Goal for Co3Ni2Si10 (R-3m): find the biaxial strain in the (11-20) plane that gives a mean nearest-neighbour distance of 2.2910 Å, to within 0.0020 Å. Runs are done in MACE 0.3.16 at the MACE-MPA-0 level. The available settings are -2.4, -1.6, -0.8 and 0 %, and no others can be run.

Beginning with 0 %, the value comes out at 2.3125 Å. Stretching a crystal usually moves its atoms apart. With the value too high, that points to -1.6 % as the next setting. Result: 2.2897 Å. Target reached, and the search ends after two runs. Interpolation between the runs puts exactly 2.2910 Å at about -1.509 %.